The target was a band gap of 3.29 eV, within 0.08 eV, among 9 crystals of two elements. Each candidate was calculated separately with BLYP+D3(BJ) in the unnamed plane-wave code. The candidates and their known values of mean atomic mass were as follows.

```
candidate,structure,mean atomic mass (u)
ZnO,wurtzite,40.7
PbS,R3m,119.6
BeS,zinc blende,20.5
Ti3Si,Fm-3m,42.9
BAs,zinc blende,42.9
PbSe,rock salt,143.1
MgSe,rock salt,51.6
TaN,rock salt,97.5
GaSb,zinc blende,95.7
```

For crystals of two elements, earlier results showed that the band gap was mostly smaller where the mean atomic mass was higher. The search made use of this.

The search started with PbSe, for which the result was 0.46 eV.

This was too low, so a crystal with a lower mean atomic mass came next: Ti3Si, with 42.9 u. It gave 0.00 eV.

With Ti3Si, the result went the wrong way despite the rule of thumb, which showed that the mean atomic mass alone did not settle the matter. The search was continued. Since the value was below the target, the search moved to a lower mean atomic mass with BeS, at 20.5 u, which gave 3.31 eV.

This was the crystal that had been looked for, and the search ended.